To find which of 12 crystals of space group P-6m2 reaches a density of 2.8 g/cm³ (within 0.5 g/cm³), I calculated candidates one after the other using r2SCAN in the unnamed plane-wave code.

Each candidate's mean atomic mass was known in advance:

```
candidate  mean atomic mass (u)
BAs                        42.9
Al2O3                      20.4
InSe                       96.9
MoSb2                     113.2
Ti3Al                      42.6
WC                         97.9
BN                         12.4
KCdCO3F                    32.9
TaN                        97.5
MoP                        63.5
Mn3Sb2                     81.7
RbCdCO3F                   39.6
```

For crystals of space group P-6m2, previous results suggest that the mean atomic mass and the density mostly rise together. Candidates with a higher mean atomic mass should therefore have a higher density, and I chose on that basis. Starting with WC, I got a density of 15.6 g/cm³. That is too high, so the next candidate needed a lower mean atomic mass: BN, with 12.4 u. It gave 2.2 g/cm³. A straight line through the last two results puts the target at a mean atomic mass of about 16.2 u. Of the candidates left, Al2O3 comes nearest (20.4 u), and it gave 3.1 g/cm³. Since this is within the tolerance, this crystal is the answer, found after three runs.